Which pressure gives the target band gap in SiGeN2O (Cc)

Aim: find the pressure at which SiGeN2O (Cc) has a band gap of 3.717 eV, within 0.010 eV. Method: PBE, run in GPAW with local orbitals. No setting other than 0, 2, 4 and 6 GPa can be run.

First run at 0 GPa: the result is 3.540 eV. 2 GPa comes next and gives 3.642 eV. The opening run, made at the end of the range, came out too low, which left only one direction to search.

Drawing a straight line through the last two results puts the target near 3.5 GPa. At 4 GPa, the nearest available, the value is 3.719 eV. The result is within the tolerance. The search is complete after three runs.